### Step by step: matching a target band gap among crystals that contain gallium

Among 11 crystals that contain gallium, we look for one whose band gap comes to 0.94 eV, allowing 0.06 eV either way. We calculate the band gap with MS2 in VASP, one crystal at a time. These calculations did not relax the structures themselves. The structures had already been relaxed with PBE. For each candidate, the mean atomic mass is already available. The table below lists it.

| candidate | mean atomic mass (u) |
|---|---|
| Ga3As2P (P3m1) | 65.0 |
| Al3Ga2InP6 (Cm) | 43.4 |
| MnGaNiSn (F-43m) | 75.5 |
| Ga2In2SbP3 (Pm) | 73.0 |
| Ga2In3Sb3As2 (R3m) | 99.9 |
| AlGaIn2Se6 (P-6m2) | 80.0 |
| HfGaN2F (P-6m2) | 59.0 |
| Ga3InN4 (Pm) | 47.5 |
| GaInBi2 (P4/mmm) | 150.6 |
| Ga3In2As3P2 (Imm2) | 72.6 |
| AlGa2As3 (P3m1) | 65.2 |

Earlier results for crystals that contain gallium show that those with a higher mean atomic mass mostly have a smaller band gap. We can use this to guide our choice among the candidates.

To begin, we calculate AlGaIn2Se6 and obtain a band gap of 0.00 eV. Too low. So the next pick has a lower mean atomic mass. Al3Ga2InP6, with 43.4 u, gives 1.88 eV. A straight line through the last two results puts the target at a mean atomic mass of about 61.7 u. Of the candidates left, HfGaN2F comes nearest, with 59.0 u, and it gives 1.62 eV. To bring the value down, a crystal with a higher mean atomic mass is needed. MnGaNiSn, with a mean atomic mass of 75.5 u, gives 0.00 eV. The last two results define a straight line, and that line meets the target at a mean atomic mass of about 65.9 u. Of the remaining candidates, AlGa2As3, with 65.2 u, is the best match. It gives 0.90 eV. Because this result is within the tolerance, this crystal is the one we were looking for.